Which of 12 crystals that contain antimony has a maximum zone-centre phonon frequency without LO shift of 784.28 cm⁻¹, within 20.00 cm⁻¹? You calculate the maximum zone-centre phonon frequency without LO shift for one candidate at a time with PBEsol in VASP 6.6.1.

For each candidate you already know the mean atomic mass, as listed here.

```
candidate              mean atomic mass (u)
GaInSbAs (P4mm)                        95.3
AuPdSnSb (P3m1)                       136.0
In2SbN (P-4m2)                         91.4
Ba2GaSbO6 (P4/mmm)                     56.2
ZnAlSbSe (R3m)                         73.3
GaHgSbTe (R3m)                        129.9
LiSbSe2 (P3m1)                         71.7
Ga2In2Sb3As (Pmm2)                    101.2
Sn3Sb2 (P-3m1)                        119.9
Ga2SbP (P3m1)                          73.0
NbFeSb (half-Heusler)                  90.2
BSbP2 (P3m1)                           48.6
```

For crystals that contain antimony, previous calculations show that mean atomic mass and maximum zone-centre phonon frequency without LO shift mostly move in opposite directions. A higher mean atomic mass thus points to a lower maximum zone-centre phonon frequency without LO shift, and we choose accordingly. The search begins with ZnAlSbSe. The calculation yields a maximum zone-centre phonon frequency without LO shift of 344.73 cm⁻¹. Too low, so you choose BSbP2, whose mean atomic mass is lower at 48.6 u. The calculation gives 793.40 cm⁻¹. That matches the target of 784.28 cm⁻¹, and the search ends after two runs.